We ask which of 11 crystals that contain niobium has a transverse speed of sound of 2.408 km/s, within 0.060 km/s, and calculate the transverse speed of sound one candidate at a time with PET-MAD-S 1.6 in UPET 0.3.1. The following table lists the mean atomic mass, known beforehand for every candidate.

```json
[
  {"candidate": "HfTa2NbC4", "structure": "Cm", "mean atomic mass (u)": 85},
  {"candidate": "NbWCO", "structure": "Pmma", "mean atomic mass (u)": 76},
  {"candidate": "NbP", "structure": "NiAs type", "mean atomic mass (u)": 62},
  {"candidate": "NbRuGe", "structure": "P-6m2", "mean atomic mass (u)": 89},
  {"candidate": "ZrHfNbN3", "structure": "I4mm", "mean atomic mass (u)": 67},
  {"candidate": "Ta3NbP4", "structure": "C2", "mean atomic mass (u)": 95},
  {"candidate": "Nb2V2CN3", "structure": "Cmmm", "mean atomic mass (u)": 43},
  {"candidate": "Ta2Nb2WC5", "structure": "R-3m", "mean atomic mass (u)": 79},
  {"candidate": "Ta3NbAs3P", "structure": "C2", "mean atomic mass (u)": 111},
  {"candidate": "HfNbW2Mo2", "structure": "Imm2", "mean atomic mass (u)": 138},
  {"candidate": "Nb3S4", "structure": "P6_3/m", "mean atomic mass (u)": 58}
]
```

The search draws on earlier results for crystals that contain niobium, in which the transverse speed of sound is mostly lower where the mean atomic mass is higher.

1. The first candidate is Ta3NbP4, and its transverse speed of sound comes out as 3.148 km/s.
2. The result exceeds the target. We therefore pick HfNbW2Mo2, whose mean atomic mass is higher at 138 u, and obtain 2.446 km/s.

With this result the search finds its crystal and stops after two runs.